Locating a specified band gap among crystals that contain selenium

Which of 8 crystals that contain selenium has a band gap of 0.58 eV within 0.03 eV? Candidates are calculated one at a time with LDA in CP2K. Mean nearest-neighbour distance for each candidate, from earlier calculations:

| candidate | structure | mean nearest-neighbour distance (Å) |
|---|---|---|
| GeSeS | P1 | 2.258 |
| Mo2TeSe2S | Pm | 2.503 |
| Sn6Te2Se3S | Pm | 2.861 |
| SnPbSe2 | Pmm2 | 2.924 |
| MoTeSe | R3m | 2.584 |
| Sn7TeSe6 | C2/m | 2.950 |
| VSnSe2S2 | Pm | 2.416 |
| GaAg2BSe4 | I-4 | 2.236 |

Within crystals that contain selenium, earlier results link a larger mean nearest-neighbour distance to a smaller band gap in most cases. The selection relies on this. Candidate 1: GeSeS. Result: 1.48 eV. The result is above the target, so the next candidate has a larger mean nearest-neighbour distance: MoTeSe, at 2.584 Å. It gives 0.57 eV. This crystal is the one sought. The search is complete.